The search covers 9 crystals of space group R3m and looks for a minimum direct gap of 4.13 eV ± 0.10 eV. Each candidate gets its own B3LYP calculation in VASP. These calculations use structures relaxed earlier with PBEsol.

The table gives the known mean atomic mass of each candidate.

<table>
<tr><th>candidate</th><th>mean atomic mass (u)</th></tr>
<tr><td>GeSnTeSe</td><td>99.5</td></tr>
<tr><td>SrTiO3</td><td>36.7</td></tr>
<tr><td>CaTiO3</td><td>27.2</td></tr>
<tr><td>Ga2AsP</td><td>61.3</td></tr>
<tr><td>InGaZnO4</td><td>44.8</td></tr>
<tr><td>MgTiO3</td><td>24.0</td></tr>
<tr><td>CuCSN</td><td>30.4</td></tr>
<tr><td>Zn4PbSe5</td><td>86.4</td></tr>
<tr><td>Si3Ge2</td><td>45.9</td></tr>
</table>

Earlier results for crystals of space group R3m show a trend: as the mean atomic mass grows, the minimum direct gap mostly falls. This trend steers the choice of the next candidate.

The candidate Ga2AsP goes first and gives 2.15 eV. The result falls short of the target. We move to a lower mean atomic mass and pick MgTiO3 (24.0 u), which gives 5.10 eV. A linear estimate points to a mean atomic mass of roughly 36.3 u. The closest remaining candidate is SrTiO3, with 36.7 u. It yields 4.12 eV. That is within the tolerance, so this crystal is the one sought. The search stops here.